## Solution: a crystal among films that contain sulfur with a set electron affinity

We search 10 films that contain sulfur for an electron affinity of 4.753 eV, allowing 0.060 eV. The candidates are calculated one after another with HSE06@PBE, using GPAW 26.7.0. These calculations use structures that had already been relaxed with r2SCAN. The table below lists the band gap of every candidate, taken from earlier calculations.

```
candidate       crystal structure    film  band gap (eV)
ZrSO(100)                  P4/nmm   5.4 Å            2.7
ZnPbS2(11-20)                 R3m   5.8 Å            2.5
Cd3SeS2(110)               Cmc2_1  18.8 Å            2.1
Mg4Se3S(11-20)              P-6m2   6.7 Å            3.2
InTlS2(100)                I4/mcm  15.5 Å            1.6
CdHgS2(100)                Pmn2_1  12.7 Å            1.9
CdS(10-10)               wurtzite   7.1 Å            2.5
ZnHgSeS(11-20)               P3m1   6.1 Å            2.6
Li2S(110)            antifluorite  16.1 Å            4.5
Cd5SeS4(100)                 Imm2   6.2 Å            2.5
```

Among films that contain sulfur, a larger band gap mostly goes with a smaller electron affinity, according to earlier results. We use this to choose the next candidate.

We begin with Li2S(110). Its electron affinity comes out as 1.649 eV.

This is too low, so the next candidate should have a smaller band gap: InTlS2(100), with 1.6 eV. It gives 4.717 eV.

This is the crystal we were looking for, so the search ends here.